The aim was to find the pressure at which the band gap of Cu2ZnSnS4 (I-4) reached 0.65 eV, within 0.02 eV. This was determined by calculations with r2SCAN in VASP. Only the settings 0, 4, 8 and 16 GPa were accessible to the calculations.

The initial setting was 0 GPa, for which 0.51 eV was obtained.

Because the opening run sat at an extreme of the range and its result fell short of the target, the search continued from the one side left open. Setting 8 GPa was tried next and yielded 0.78 eV.

From a linear estimate based on the last two runs, the target was expected at about 4.1 GPa. The next run, at 4 GPa, gave 0.65 eV.

The value was within the tolerance, so the search concluded after three runs.